# Screening films with (11-20) faces by electron affinity

Which of 12 films with (11-20) faces has an electron affinity of 0.9 eV, within 0.1 eV? To find out, I calculated the electron affinity of the candidates one at a time with SCAN in VASP 6.6.1. The structures were not relaxed in these calculations but had been relaxed with r2SCAN before. As a starting point, here are the band gaps of the candidates from earlier calculations.

```
candidate          crystal structure   film  band gap (eV)
GaInSb2(11-20)                   R3m  9.1 Å            0.7
Cs2O(11-20)                     R-3m  4.1 Å            1.0
Al2InSb3(11-20)                 P3m1  8.9 Å            1.0
Al2GaSb3(11-20)                 P3m1  8.7 Å            0.9
Cd2HgS3(11-20)                  P3m1  6.2 Å            1.7
LaLuO3(11-20)                   P3m1  7.5 Å            3.2
AlGa2Sb2As(11-20)               P3m1  4.2 Å            1.5
NaLaO2(11-20)                   R-3m  7.2 Å            2.9
Al4GaAsP4(11-20)                 R3m  3.9 Å            2.5
AlGa2Sb3(11-20)                 P3m1  8.8 Å            0.8
InAlSb2(11-20)                  P3m1  6.7 Å            0.7
CsCrS2(11-20)                   R-3m  7.3 Å            0.9
```

In earlier results for films with (11-20) faces, the band gaps and electron affinities mostly move in opposite directions, a larger band gap going with a smaller electron affinity. I used this when choosing among the candidates. Starting with Al2GaSb3(11-20), I obtained an electron affinity of 4.1 eV. The result being too high, the next candidate was NaLaO2(11-20), which has a larger band gap (2.9 eV). It gave 1.0 eV. This is the crystal I was looking for, so the search ends here.